Using PBE in GPAW, we search 13 crystals that contain barium for one with a formation energy of -1.8996 eV/atom, allowing a deviation of 0.1000 eV/atom. Candidates are calculated one at a time. For each candidate we already have the volume per atom from previous calculations:

| candidate | structure | volume per atom (Å³) |
|---|---|---|
| Ba2SnPbO6 | P4/mmm | 15.44 |
| BaSrHf2O6 | I-42m | 14.51 |
| BaCa3Cl4F4 | I4mm | 19.61 |
| BaCdPbO4 | I4mm | 16.81 |
| BaHf2SnO6 | Amm2 | 14.85 |
| BaNi2As2 | I4/mmm | 20.46 |
| BaLi2S2 | P-3m1 | 23.05 |
| BaZrSi2Ge2 | Imm2 | 22.69 |
| BaGaGeH | P3m1 | 21.87 |
| BaZrS3 | Pnma | 25.29 |
| BaSrIn6 | Fm-3m | 30.20 |
| BaSrCd4As4 | C2/m | 27.37 |
| BaLuAl4Ge4 | P2/m | 22.90 |

The choice of candidate is guided by earlier results for crystals that contain barium, in which a larger volume per atom mostly came with a higher formation energy.

We begin with BaLi2S2. Its formation energy comes out as -1.6078 eV/atom. Since the result is above the target, we look for a smaller volume per atom. BaGaGeH, at 21.87 Å³, gives -0.4913 eV/atom. Against the rule of thumb, BaGaGeH took us further from the target. The volume per atom is clearly not the only factor, so the search continues. Since the result is above the target, we look for a smaller volume per atom. Ba2SnPbO6, at 15.44 Å³, gives -1.9078 eV/atom. That is close enough to -1.8996 eV/atom, and the search among the crystals is complete.